The task is to find the number of layers at which WS2 (R3m) has a minimum direct gap of 1.928 eV, to within 0.010 eV. The calculations use PBE+D3(BJ) in GPAW. Only the following settings are available for runs: 1, 2, 3 and 4 layers.

Starting at 4 layers, we find 1.688 eV. An initial calculation at the limit of the range gave a value below the target. Only settings in one direction are therefore left, and 2 layers follows with 1.840 eV. The change was in the right direction but too small. Going further, to 1 layer, we find 1.921 eV. This result is close enough to the target of 1.928 eV, and we stop here after three runs.